Sought here is the biaxial strain in the (001) plane at which Gd3AlC (Pm-3m) attains a mean nearest-neighbour distance of 2.6811 Å, within 0.0008 Å, as calculated with PBE in VASP 6.6.1. For this search, the permitted settings are -0.5, 0, +0.5 and +1 % and no others.

A first run at 0 % results in 2.6735 Å. It is known that stretching a crystal usually moves its atoms apart. As the current value is too low, the next setting is +0.5 %, and it gives 2.6774 Å.

The last two runs, joined by a straight line, point to about +0.97 %. Taking the nearest setting, +1 %, gives 2.6806 Å. The target of 2.6811 Å is met within the tolerance, and no further runs are needed.